# Which strain along [100] under uniaxial stress gives WP2 (C2/m) the volume per atom I want

At which strain along [100] under uniaxial stress does the volume per atom of WP2 (C2/m) reach 14.86 Å³, within 0.01 Å³? I answered this with PET-OMat-S calculations in UPET 0.3.1. The only settings available for runs are -2.25, -1.5, -0.75 and 0 %.

I began with 0 % and got 14.92 Å³. The result so far is too high. Since stretching a crystal usually gives it more volume, I moved to −0.75 %, which gives 14.86 Å³. This meets the target of 14.86 Å³ within the tolerance, and I stopped after two runs.